**A search among crystals that contain tantalum for a target mean nearest-neighbour distance**

Which of 14 crystals that contain tantalum has a mean nearest-neighbour distance of 1.9141 Å, within a tolerance of 0.0300 Å? To answer this, the mean nearest-neighbour distance of individual candidates is calculated in turn with PBEsol in Quantum ESPRESSO. Each candidate is listed below together with its mean atomic mass, which is already known.

```
candidate,structure,mean atomic mass (u)
YTaO4,P2_1,56
ZrTa2C3,I4/mmm,82
Ta3SbO8F4,Fmmm,54
HfTi4Ta2VSi8,Cmmm,63
TaIr3,Cu3Au type,189
Ta3VC4,P2_1/m,80
TaPbSbO6,F-43m,67
Ta2O5,I4/mmm,63
Hf2Ta2NbC5,R-3m,87
TaNbRuW,F-43m,140
TaNb2CN2,C2,68
Ta3CN2,Amm2,97
ZrTaN2,P-6,75
TaW2C3,P-6m2,97
```

As earlier results for crystals that contain tantalum show, those with a higher mean atomic mass mostly have a larger mean nearest-neighbour distance as well, and this relationship informs the order in which candidates are examined.

For Ta3VC4, the first crystal considered, the mean nearest-neighbour distance comes out as 2.1583 Å.

This value is too high, so a crystal with a lower mean atomic mass is considered next: Ta3SbO8F4, whose mean atomic mass is 54 u. It gives 1.9382 Å.

The result matches the target of 1.9141 Å within the tolerance, so this crystal is identified as the one sought.